### Adjusting the strain along [100] under uniaxial stress to set the density of Ta2MoC3 (I4/mmm)

Calculations with PBE in VASP 6.6.1 were made to find at which strain along [100] under uniaxial stress the density of Ta2MoC3 (I4/mmm) would come to 12.543 g/cm³, with a tolerance of 0.009 g/cm³. No settings other than -3, -2, -1 and 0 % could be used for the runs.

The value obtained in the first run, at 0 %, was 12.430 g/cm³. Because stretching a crystal usually lowers its density, and the value up to this point was too low, -1 % was taken as the next setting. It yielded 12.488 g/cm³. A straight line through the two most recent runs met the target at roughly -1.9 %. Since -2 % was the nearest available setting, it was taken next. It gave 12.549 g/cm³. The result was therefore close enough to the target of 12.543 g/cm³, and no further runs were made.

The entries in the table below follow the sequence in which the calculations were performed.

```
strain (%)  density (g/cm³)
0                    12.430
-1                   12.488
-2                   12.549
```